The question is at which pressure the mean nearest-neighbour distance of CoB (Pnma) reaches 1.924 Å, within 0.001 Å. I answered it with r2SCAN calculations in VASP 6.6.1. Only 0, 5, 10 and 20 GPa are available as settings for the runs.

The first run is at 0 GPa and gives 1.951 Å.
So far the value is too high. The next setting follows from the fact that pressure usually brings the atoms closer together, which points to 5 GPa. Its result is 1.944 Å.
A straight line through the last two runs reaches the target at about 19.3 GPa. The nearest available setting is 20 GPa, which gives 1.924 Å.
That result is within the tolerance of the target, which ends the search.